Finding the pressure at which TiMoS4 (P-6m2) reaches a target lattice parameter a

Which pressure gives TiMoS4 (P-6m2) a lattice parameter a of 3.1418 Å, within 0.0020 Å? Runs with LDA in CP2K are carried out until this is settled. Only the settings 0, 2, 4 and 6 GPa can be used in the calculations.

The run at 0 GPa serves as a starting point and gives 3.1906 Å. Because the current value is too high and pressure usually shortens the lattice parameters, the setting is moved accordingly. The run at 2 GPa gives 3.1733 Å.

According to a straight line through the last two points, the target lies at roughly 5.6 GPa. At 6 GPa, the nearest available setting, the value is 3.1410 Å. The result falls within the tolerance, and the search stops after three runs.